For BaTiO3 (P4mm), the strain along [001] under uniaxial stress is varied until the electronic permittivity reaches 5.865, within 0.006. Each value comes from PBE in VASP. Only the settings -0.5, 0, +0.5 and +1 % are available for runs.

The first run, at 0 %, gives 5.905.

That is too high, and one run does not show which way to go, so a second run is made at +0.5 %. It gives 5.867.

With this result inside the tolerance, the search is complete.